## Which of the crystals of three elements reaches the wanted band gap

Target: a band gap of 2.172 eV ± 0.100 eV, among 10 crystals of three elements. Each band gap is calculated individually with PBEsol+D3(BJ) in GPAW. The crystal structures were relaxed beforehand with PBEsol.

For all candidates, the mean atomic mass is known in advance:

<table>
<tr><th>candidate</th><th>mean atomic mass (u)</th></tr>
<tr><td>NaAuTe (P6_3/mmc)</td><td>116</td></tr>
<tr><td>Li2GeO3 (Cmc2_1)</td><td>22</td></tr>
<tr><td>Ga3SbAs2 (P3m1)</td><td>80</td></tr>
<tr><td>Ga5Sb3N2 (C2)</td><td>74</td></tr>
<tr><td>Ga2CdSe4 (I-4)</td><td>81</td></tr>
<tr><td>Hg5TeSe4 (Imm2)</td><td>145</td></tr>
<tr><td>ZnSiN2 (Pna2_1)</td><td>30</td></tr>
<tr><td>AlGaO3 (C2/m)</td><td>29</td></tr>
<tr><td>BaIF (P4/nmm)</td><td>94</td></tr>
<tr><td>Ga2CdS4 (I-4)</td><td>54</td></tr>
</table>

Among crystals of three elements, a higher mean atomic mass has mostly gone with a smaller band gap in earlier results. The search uses this to pick candidates.

First, Ga5Sb3N2 is calculated, giving a band gap of 0.000 eV. Too low. The next candidate, Li2GeO3, has a lower mean atomic mass of 22 u and gives 3.705 eV. From a linear estimate, the target lies at a mean atomic mass of about 44 u. Among the candidates left, Ga2CdS4 is closest with 54 u, giving 2.197 eV. The search therefore ends here, with this crystal as the one sought.